The question was which of 11 crystals of space group Pmm2 that contain phosphorus had a volume per atom of 18.691 Å³, within 0.500 Å³. The volume per atom was calculated for one candidate at a time with PBEsol in the unnamed plane-wave code.

The following table lists the known mean atomic mass of each candidate.

```
candidate	mean atomic mass (u)
Al2In2P3N	49
GaIn3P4	67
Na4Mn4As3P	47
Ga6Sb3AsP2	77
Al3InSbAsP2	57
Al3InAsP3	45
Na4Fe4As3P	48
Ta2NbPO10	46
SrCaPI	71
AlGa3SbP3	56
AlGa3Bi3P	112
```

The choice was guided by earlier results for crystals of space group Pmm2 that contain phosphorus, in which a higher mean atomic mass mostly went with a larger volume per atom.

The first candidate was Ta2NbPO10, whose volume per atom came out as 11.388 Å³.

This was too low, so a crystal with a higher mean atomic mass was tried next: SrCaPI, with a mean atomic mass of 71 u. It gave 41.266 Å³.

From the last two results, a straight line suggested a mean atomic mass of about 52 u. Among those left, Al2In2P3N was nearest at 49 u, and its result was 19.772 Å³.

Based on a linear estimate from the last two results, the target corresponded to a mean atomic mass of about 48 u. Next came Na4Fe4As3P, the nearest remaining candidate (48 u), which gave 16.738 Å³.

The closest value obtained was 19.772 Å³, for Al2In2P3N. The results up to that point, read together with the rule used to choose candidates, indicated that the wanted crystal would have a mean atomic mass between 48 u and 49 u. Because no remaining candidate had a mean atomic mass within that range, the search was concluded after four runs without a match.